Which of 11 crystals that contain oxygen reaches a minimum direct gap of 7.09 eV, within 0.10 eV? To answer this, the minimum direct gap is computed with HSE06+D4 in the unnamed code for one candidate at a time. Before these calculations, the crystal structures had been relaxed with a different method, PBE. Each candidate's mean atomic mass is already known and serves as a guide. The values are listed below.

| candidate | structure | mean atomic mass (u) |
|---|---|---|
| ZnSiO3 | Ibam | 28 |
| AlGaIn2O6 | Cm | 42 |
| MgAlInO4 | R3m | 33 |
| MgZnO2 | P3m1 | 30 |
| ZnSiO3 | R-3 | 28 |
| Cd2SiO4 | Pbam | 45 |
| SiO2 | rutile | 20 |
| SrCaO2 | R-3m | 40 |
| MgZn7O8 | Pm | 38 |
| AlInCu2O4 | P-3m1 | 42 |
| GaCuSiO4 | Cc | 32 |

Since, among crystals that contain oxygen, the minimum direct gap has mostly been smaller where the mean atomic mass is higher, the workflow takes this into account when choosing the next candidate.

Starting the search, ZnSiO3 (R-3) is calculated first and gives 5.71 eV.

This is too low, so the next candidate should have a lower mean atomic mass. The choice is SiO2, whose mean atomic mass is 20 u, and it gives 7.10 eV.

Since the result lies within the tolerance around the target of 7.09 eV, this crystal is the one sought, and the search is complete.